Which of 9 crystals of space group I-4m2 has a band gap of 1.4 eV, within 0.1 eV, is determined with HSEsol in the unnamed code, the band gap being calculated for one candidate at a time. All calculations were performed on structures relaxed with r2SCAN. Each candidate is listed below with its mean atomic mass, known in advance.

| candidate | mean atomic mass (u) |
|---|---|
| GaIn2As3 | 87.4 |
| GaIn2Bi3 | 154.4 |
| Y5Sc3In4N12 | 50.3 |
| YSc2InN4 | 43.7 |
| GeSb2Te4 | 118.1 |
| AlSb | 74.4 |
| GeSb2S4 | 63.5 |
| GaIn2N3 | 56.9 |
| GaIn2Sb3 | 110.8 |

Earlier results for crystals of space group I-4m2 indicate that a higher mean atomic mass mostly comes with a smaller band gap, and the candidates are chosen with this in mind.

The search starts with GaIn2As3, giving 0.4 eV. As the value is too low, YSc2InN4 is calculated next, its mean atomic mass being lower at 43.7 u. The result is 1.7 eV. With a straight line through the last two results, the target is placed at a mean atomic mass of about 53.8 u. Of the candidates left, GaIn2N3 is nearest, at 56.9 u, and the result is 1.0 eV. Linear estimation from the last two results gives a mean atomic mass of about 49.4 u. The nearest remaining candidate, Y5Sc3In4N12 (50.3 u), is calculated and gives 1.4 eV. With this result, the search is concluded. This crystal meets the target.